We look for an elastic constant C12 of 49 GPa, within 1 GPa, among 13 crystals of space group P3m1. The candidates are calculated one after the other with Stillinger-Weber, run in LAMMPS.

Earlier calculations provide a useful starting point. The table lists the mean nearest-neighbour distance of every candidate.

| candidate | mean nearest-neighbour distance (Å) |
|---|---|
| ZnCdHg2Te2S2 | 2.5375 |
| Zn2HgS3 | 2.3755 |
| ZnHg2Te3 | 2.7125 |
| Cd6TeSe3S2 | 2.5888 |
| Cd5Hg3SeS7 | 2.5329 |
| Cd4HgTe5 | 2.8029 |
| ZnCd2HgS4 | 2.4524 |
| Cd6TeS5 | 2.5430 |
| Zn3CdSe4 | 2.4683 |
| Cd4TeSeS2 | 2.5745 |
| Zn5HgTe3S3 | 2.4770 |
| Zn5HgS6 | 2.3496 |
| ZnHg2S3 | 2.4326 |

In earlier results for crystals of space group P3m1, crystals with a larger mean nearest-neighbour distance mostly show a lower elastic constant C12. The choice of candidate follows this trend.

We start the search with Cd5Hg3SeS7 and obtain 41 GPa. Too low. To bring the value up, we move to a smaller mean nearest-neighbour distance. The next candidate is ZnCd2HgS4 with 2.4524 Å, and it gives 49 GPa. That is close enough to 49 GPa, and the search ends with this crystal.